Which of 11 crystals of four elements has a minimum optical phonon frequency of 48.28 cm⁻¹ within 3.00 cm⁻¹ is determined by PET-MAD-S 1.6 calculations in UPET, one candidate at a time. Earlier calculations give the bulk modulus of each candidate, listed below.

```
candidate     structure  bulk modulus (GPa)
Hf2TaNbC4        P4/mmm                 244
TaNb2VN4           P3m1                 282
AlCdIr4B4          C2/m                 191
Al2Ga3Sb2As3       Imm2                  59
LiZnPTe4            I-4                  22
MgAl2InSi2       Pmn2_1                  66
ZnHg2SeS2            Cm                  57
K2ZnSiSe4           I-4                  28
Ga8Sb3As2P3        P3m1                  62
Zn4CdTeSe4          R3m                  54
ZrMoCN              R3m                 264
```

For crystals of four elements, earlier results show bulk moduli and minimum optical phonon frequencies rising together in most cases, and the choice of candidates follows this. The minimum optical phonon frequency of TaNb2VN4, the first candidate, comes out as 114.45 cm⁻¹. The value is above the target. A candidate with a lower bulk modulus, MgAl2InSi2 at 66 GPa, gives 71.36 cm⁻¹. To lower the result, LiZnPTe4 is chosen for its lower bulk modulus of 22 GPa. It gives 36.00 cm⁻¹. Linear estimation from the last two results suggests a bulk modulus near 37 GPa. Among the remaining crystals, K2ZnSiSe4 with 28 GPa is closest and gives 47.41 cm⁻¹. This crystal satisfies the target within tolerance and is the one sought.